This section locates, by r2SCAN calculations in the unnamed code, the biaxial strain in the (110) plane for which the minimum direct gap of ZrGeO4 (I-4m2) equals 3.585 eV within 0.040 eV. Calculations are available only at 0, +1.5, +3 and +4.5 %.

A first run at 0 % returns 4.075 eV. At the extreme setting the first result was too high, which leaves settings on one side only. The next run, at +1.5 %, gave 3.836 eV. Drawing a straight line through the last two results gives about +3.1 % for the target. At +3 %, the nearest setting available, the result is 3.563 eV. The target of 3.585 eV is thus met within the tolerance, and the search stops here.